There are 9 films with (11-20) faces to choose from, and the one wanted has an ionisation energy of 5.41 eV, to within 0.10 eV. Its ionisation energy is found by calculations with LDA in SIESTA, done for one candidate after another. For the relaxation of the crystal structures, HSE06 was used, a different method from the one behind these values. The following table shows the band gap of the candidates, which is known from earlier calculations.

```
candidate	crystal structure	film	band gap (eV)
RbGaSbH(11-20)	P3m1	6.5 Å	0.992
ZnHgS2(11-20)	R3m	4.0 Å	2.202
ZnInAsTe(11-20)	R3m	4.3 Å	1.762
ZnInAsSe(11-20)	R3m	12.5 Å	1.018
MgSnPbSe3(11-20)	P3m1	8.3 Å	1.309
BaMg2As2(11-20)	P-3m1	13.4 Å	1.272
Mg3N2(11-20)	R-3c	10.8 Å	0.664
CuScO2(11-20)	R-3m	8.0 Å	2.274
Zn2Cd2SeS3(11-20)	R3m	4.0 Å	2.512
```

The choice of candidates was guided by a trend seen in earlier results for films with (11-20) faces: those with a larger band gap mostly have a higher ionisation energy. Zn2Cd2SeS3(11-20) is calculated first, with a result of 6.12 eV. The result lies above the target, so ZnHgS2(11-20) is tried next, as its band gap is smaller (2.202 eV). It gives 6.14 eV. Here the rule of thumb fails, because the result for ZnHgS2(11-20) moved away from the target. The band gap alone does not decide the outcome, so the search continues. Since the result is above the target, a crystal with a smaller band gap is chosen next. This is ZnInAsTe(11-20), whose band gap is 1.762 eV, and it gives 5.38 eV. Since this lies within the tolerance, this crystal is the one being searched for.